Problem: find one of 9 crystals of space group Pmm2 with an effective electron mass of 0.270 mₑ, allowing 0.010 mₑ. Calculations use LDA in GPAW, one candidate at a time.

The band gap of each candidate is known from earlier calculations and is listed below.

| candidate | band gap (eV) |
|---|---|
| Al3InSbP3 | 0.8 |
| B4SbAsP2 | 0.6 |
| Zr3GeO8 | 2.1 |
| Al4As3P | 1.2 |
| Ba2TiSnO6 | 2.3 |
| BaSrZr2O6 | 3.2 |
| Zr2TiGeO8 | 2.0 |
| AlB3As2N2 | 0.3 |
| Al4SbAsP2 | 0.5 |

The choice is guided by a trend seen in earlier results for crystals of space group Pmm2: a larger band gap mostly comes with a larger effective electron mass. We begin with Zr2TiGeO8 and obtain 0.558 mₑ. The value exceeds the target, so the choice moves to a smaller band gap. Al3InSbP3 (0.8 eV) gives 0.295 mₑ. Linear estimate from the last two points: a band gap of about 0.7 eV. The closest remaining candidate is B4SbAsP2, at 0.6 eV, which gives 0.301 mₑ. The rule of thumb fails for B4SbAsP2: its result is further from the target. The band gap does not account for everything, so the search goes on. Since the result is above the target, I moved to a smaller band gap and took Al4SbAsP2 (0.5 eV), which gave 0.268 mₑ. The search therefore ends with this crystal.